Using HSE06@PBE in GPAW, the biaxial strain in the (001) plane is varied until the minimum direct gap of ZrHfO4 (Pc) lies within 0.02 eV of 5.86 eV. Structures used here come from an earlier relaxation with PBEsol. The available settings were limited to -4.5, -3, -1.5 and 0 %.

With the setting at 0 %, the first result is 6.30 eV. A value above the target came from the very first run, which used an extreme setting. Only the settings on the opposite side are left, and -3 % is tried next, giving 6.07 eV. According to a straight line through the two latest runs, the target should be met near -5.7 %. The nearest setting, -4.5 %, gives 5.87 eV. With this value inside the tolerance, the search stops after three runs.